For ZrHfSnO6 (P3m1), which pressure gives a band gap of 3.39 eV? A result within 0.03 eV counts. We find out with r2SCAN+rVV10 in VASP. Before these calculations, the structures had been relaxed with PBE. Keep the available settings in mind. They are 0, 5, 10 and 15 GPa, and nothing in between.

The first run, at 0 GPa, gives 2.92 eV.

The first run sat at one end of the settings, and the value was too low. There is nowhere to go but the other way. So the next run uses 10 GPa, which gives 3.39 eV. This is close enough to the target of 3.39 eV, and we stop after two runs.